### Choice of share of Mg replaced by Cd to reach a specified band gap for MgZnSe2 (P3m1)

For MgZnSe2 (P3m1), the share of Mg replaced by Cd is sought at which the band gap equals 2.967 eV within 0.050 eV. The search uses HSE06 as implemented in VASP. The geometries used here are not relaxed with the same method as the properties. They come from an earlier relaxation with LDA. It should be borne in mind that the workflow permits runs at 0, 33.3, 66.7 and 100 % alone.

At 33.3 %, the starting point, the result is 2.682 eV. This is below the target, and a single run does not show which way to move, so a second run is made at 66.7 %. It gives 2.336 eV. A straight line through the last two runs reaches the target at about 6 %. The nearest available setting is 0 %, which gives 2.944 eV. That lies within tolerance of the target of 2.967 eV, and the search stops after three runs.